At which share of In replaced by Ga does the mean nearest-neighbour distance of InN (zinc blende) come to 2.16 Å, within 0.01 Å? The following runs with r2SCAN in the unnamed plane-wave code settle this. The workflow can run calculations only at 0, 25, 50, 75 and 100 %.

The search begins with a run at 75 %, which gives 1.99 Å. This is below the target, and one run does not show which way to go, so a second run is made at 25 %. It gives 2.04 Å. The last step went the right way but not far enough, so the next run is at 0 %, further on. It gives 2.16 Å. With that, the target is reached within the tolerance and the workflow stops.